Which of 9 crystals that contain tungsten has a mean nearest-neighbour distance of 2.180 Å within 0.030 Å? Mean nearest-neighbour distance is calculated one candidate at a time with PET-MAD-S 1.6 in UPET 0.3.1. Candidates and their known mean atomic mass:

```
candidate	structure	mean atomic mass (u)
WMoO6	P2_1/m	47
V3W2C5	I-4m2	58
VW3Si6Ge2	Cm	76
WGeO4	P4/mmm	53
W2Mo	Cmmm	155
TiWO4	Pmmm	49
W2S3O3	C2/m	64
RuWN2	P6_3/mmc	78
TiWGeC	R3m	79
```

Earlier results for crystals that contain tungsten show that a higher mean atomic mass mostly goes with a larger mean nearest-neighbour distance. This guides the choice of candidates.

1. For TiWO4, the first candidate, mean nearest-neighbour distance is 1.959 Å.
2. Below the target, so a higher mean atomic mass is tried next. VW3Si6Ge2, at 76 u, gives 2.585 Å.
3. By a straight line through the last two results, the target lies near a mean atomic mass of 59 u. V3W2C5, at 58 u, comes nearest and gives 1.974 Å.
4. A straight line through the last two results puts the target at a mean atomic mass of about 64 u. Nearest among those left is W2S3O3 (64 u), giving 2.003 Å.

No match found. The wanted crystal should have a mean atomic mass from 64 u to 76 u, and none of the remaining candidates lies there. The nearest result was that of W2S3O3, 2.003 Å.